### A target density among crystals that contain silicon

Among 10 crystals that contain silicon, the aim is to find one with a density of 4.39 g/cm³, within 0.10 g/cm³. The density is calculated with SevenNet-l3i5 in SevenNet, one candidate at a time.

The following table gives the known mean atomic mass of each candidate.

\begin{tabular}{lrr}
\hline
candidate & structure & mean atomic mass (u) \\
\hline
CoNiSi4 & I4\_1/amd & 38.33 \\
ZrHf2SiO8 & Amm2 & 50.36 \\
NiPdSiGe & Pmn2\_1 & 66.46 \\
ZrSi2N4 & Cc & 29.06 \\
SiCO4 & C2 & 17.35 \\
CdSiSbAs & I2\_12\_12\_1 & 84.29 \\
Ir8Si7Ge & R3 & 112.94 \\
CoPdSi2 & Pmc2\_1 & 55.38 \\
Si3Ge3Sn2 & P3m1 & 67.45 \\
Co2RuSi6 & P-3m1 & 43.05 \\
\hline
\end{tabular}

For crystals that contain silicon, those with a higher mean atomic mass have mostly shown a higher density in earlier results. The choice of the next candidate follows this pattern.

First, NiPdSiGe is examined. Its density is 7.67 g/cm³.

The target lies below this value. The next crystal should have a lower mean atomic mass, and Co2RuSi6, at 43.05 u, is chosen. Its result is 5.31 g/cm³.

Drawing a straight line through the two latest results gives a mean atomic mass of roughly 33.92 u. Among those left, CoNiSi4 lies nearest, at 38.33 u. It yields 4.91 g/cm³.

This result is too high. A crystal with a lower mean atomic mass is taken next. This is ZrSi2N4, with a mean atomic mass of 29.06 u, and it gives 4.36 g/cm³.

This crystal meets the target of 4.39 g/cm³ within the tolerance. Four runs were needed in total.